**Choosing the biaxial strain in the (0001) plane that gives Al3Ga5Se8 (P3m1) its target band gap**

The band gap of Al3Ga5Se8 (P3m1) is to be brought to 1.22 eV, within 0.01 eV, by choosing the biaxial strain in the (0001) plane. Each run is an r2SCAN calculation in VASP. Structural relaxation had been carried out beforehand with PBE+D3(BJ). Calculations can only be run at the following settings: 0, +1, +2 and +3 %.

The first run, at 0 %, gives 1.29 eV.

The first run, at the outermost setting, gave a value that is too high. With that, the search can only move in one direction. Next comes +1 %, with a result of 1.21 eV.

This is within the tolerance of the target, so the search ends here.